Finding a target effective hole mass among crystals that contain tin

Calculations with PBE in GPAW are used to identify which of 16 crystals that contain tin reaches an effective hole mass of 2.13 mₑ, within 0.08 mₑ, by taking the candidates one at a time. Before the search begins, it helps to recall the band gap of each candidate, which earlier calculations have already provided. These values are given in the following table.

| candidate | band gap (eV) |
|---|---|
| SnPb2Se4 (Ama2) | 1.269 |
| Ge3SnO8 (Immm) | 0.853 |
| Hf2SiSnO8 (Pc) | 2.837 |
| Si7Ge8Sn (Cm) | 0.387 |
| Cs2SnPbI5Cl (Pmmm) | 0.989 |
| Ge5SnTe4Se2 (Cm) | 0.441 |
| Hf2GeSnO8 (Immm) | 1.851 |
| Hf3SnO8 (Pmm2) | 2.662 |
| SnSiO4 (I4_1md) | 2.190 |
| TiSi2SnO8 (Pm) | 1.587 |
| Cs2SnICl5 (I4mm) | 1.685 |
| CsRb2Sn3I9 (P-3m1) | 0.420 |
| BaLi2SnSe4 (I-42m) | 1.613 |
| BaTi2SnO6 (Pmm2) | 1.770 |
| CdSnS3 (R-3) | 0.323 |
| ZrTiSn2O8 (I-4) | 2.320 |

The choice of candidates is guided by what earlier results show for crystals that contain tin, namely that those with a larger band gap mostly have a larger effective hole mass. The first candidate is BaTi2SnO6, and its effective hole mass comes out as 1.40 mₑ. That result is too low, so a crystal with a larger band gap comes next: Hf3SnO8, whose band gap is 2.662 eV. It gives 1.45 mₑ. Because the last value is too low, the next candidate should have a larger band gap. Hf2SiSnO8, at 2.837 eV, is chosen and yields 2.08 mₑ. This is within the tolerance around the target of 2.13 mₑ, so the crystal sought has been found.